This search looked for the biaxial strain in the (110) plane at which InP (zinc blende) had a volume per atom of 24.757 Å³, within 0.030 Å³. All runs used TM in VASP. Only the settings -2.25, -1.5, -0.75 and 0 % were accessible to the calculations.

We started at 0 %, which gave 25.392 Å³. So far the value had been too high. It is established that stretching a crystal usually gives it more volume, so -0.75 % was chosen for the next run, and it gave 25.160 Å³. From the last two runs, a linear estimate placed the target near -2.05 %. We used the closest available setting, -2.25 %, and obtained 24.740 Å³. This was close enough to the target, and we stopped the search at that point.